We look among 12 films that contain iron for one with a net spin moment per atom of 1.14 μB, to within 0.07 μB. Each candidate is calculated separately with PBEsol in Quantum ESPRESSO 7.5. Earlier calculations give the following values of density of states near the Fermi level for the candidates:

| candidate | crystal structure | film | DOS within 0.2 eV of the Fermi level (states/eV per atom) |
|---|---|---|---|
| InFe2Sb(100) | P2_1 | 5.0 Å | 0.886 |
| Fe2CoPt(110) | Pmmm | 6.3 Å | 0.813 |
| Fe3Co2Ni(110) | P4/mmm | 6.0 Å | 0.781 |
| Fe3Pd(110) | Fm-3m | 4.1 Å | 0.987 |
| Fe2CoNi(110) | P4/mmm | 6.1 Å | 0.909 |
| NbZn2Fe(110) | P4/mmm | 5.8 Å | 0.795 |
| SrFePdGe2(100) | I-4m2 | 4.2 Å | 0.841 |
| Al5Fe2Ni7(110) | – | 14 Å, Fe at the surface | 0.644 |
| FeCoP(001) | Pnma | 9.7 Å | 0.752 |
| FeCoNi(010) | Imm2 | 7.0 Å | 1.162 |
| Fe4Co(001) | I4/mmm | 7.0 Å | 1.162 |
| FeNiPt2(110) | Pmmm | 4.3 Å | 1.160 |

In earlier results for films that contain iron, candidates with a higher density of states near the Fermi level mostly showed a larger net spin moment per atom. That trend guides the selection here.

The calculation for FeCoP(001), our first candidate, returns 0.70 μB. Since the value is too low, the next choice is InFe2Sb(100), whose density of states near the Fermi level of 0.886 states/eV per atom is higher. It yields 1.16 μB. That result is within the tolerance, so this crystal is the one sought.